The task is to pick out, from 14 crystals of space group R3m that contain lead, a crystal whose maximum zone-centre phonon frequency without LO shift is 251 cm⁻¹ within 20 cm⁻¹. Each candidate is calculated in turn with MACE-MPA-0, using MACE.

Earlier calculations give the volume per atom for every candidate, as follows:

```
candidate,volume per atom (Å³)
TiSnPb2O6,13.5
Zn4PbTe4Se,31.4
CaSn2PbO6,14.1
ZrHfPb2O6,15.0
ZrRuPb2O6,13.9
Li4GaAu2Pb,17.0
Pb5TeSeS3,29.4
Ni3PtPb4,19.9
Li4ZnRh2Pb,15.2
HfSnPb2O6,14.5
InAu2Sn2Pb,26.6
Ge9Pb,25.0
Li4HgRh2Pb,16.3
Ge5Sn4Pb,29.9
```

Earlier results for crystals of space group R3m that contain lead show that those with a larger volume per atom mostly have a lower maximum zone-centre phonon frequency without LO shift, so I used that to guide the choice. The first calculation, for InAu2Sn2Pb, gave 113 cm⁻¹. Too low, so the search moved to a smaller volume per atom. The next candidate, Ge9Pb with 25.0 Å³, gave 263 cm⁻¹. Since that is close enough to 251 cm⁻¹, this crystal is the one the search was meant to find, and the search ends after two runs.